The task is to find, among 12 crystals of space group P3m1 that contain nitrogen, one with a minimum direct gap of 0.446 eV within 0.100 eV. Candidates are calculated one by one with LAK in VASP. All structures come from an earlier relaxation with PBEsol. For each candidate, the mean atomic mass is already available:

| candidate | mean atomic mass (u) |
|---|---|
| AlGaIn6N8 | 56.11 |
| YGaIn2N4 | 55.54 |
| AlBN2 | 16.45 |
| YAlN2 | 35.98 |
| InBN2 | 38.41 |
| Al3InN4 | 31.47 |
| ScBN2 | 20.95 |
| Sc2AlGaN4 | 30.33 |
| Y3ScIn4B4N12 | 40.93 |
| Y6AlGaN8 | 46.39 |
| GaIn7N8 | 61.59 |
| Al4Ga2P5N | 34.69 |

Earlier results for crystals of space group P3m1 that contain nitrogen show that those with a higher mean atomic mass mostly have a smaller minimum direct gap. This guides the choice among the candidates.

1. The calculation for InBN2 comes first and yields 1.331 eV.
2. Since the value lies above the target, Y6AlGaN8 is chosen next for its higher mean atomic mass of 46.39 u. It yields 1.726 eV.
3. Against the rule of thumb, Y6AlGaN8 moved the result away from the target. The mean atomic mass alone does not decide the outcome. To lower the result, a crystal with a higher mean atomic mass is taken: AlGaIn6N8 (56.11 u). Its result is 1.028 eV.
4. This is too high, so the next candidate has a higher mean atomic mass: GaIn7N8, at 61.59 u. It gives 0.481 eV.

The result lies within the tolerance, so this crystal is the one sought. The search took four runs.